Choosing the biaxial strain in the (0001) plane for a set mean nearest-neighbour distance in GaIn3Se3S (P3m1)

The question is which biaxial strain in the (0001) plane brings the mean nearest-neighbour distance of GaIn3Se3S (P3m1) to 2.610 Å within 0.002 Å. It is answered by runs with PBE+D3(BJ) in VASP 6.6.1. The available settings are limited to -1.2, 0, +1.2 and +2.4 %.

The first run is at +1.2 % and gives 2.598 Å.

So far the value is too low. It is known that stretching a crystal usually moves its atoms apart. This points to +2.4 % as the next setting. The result is 2.609 Å.

This lies within the tolerance. The search ends after two runs.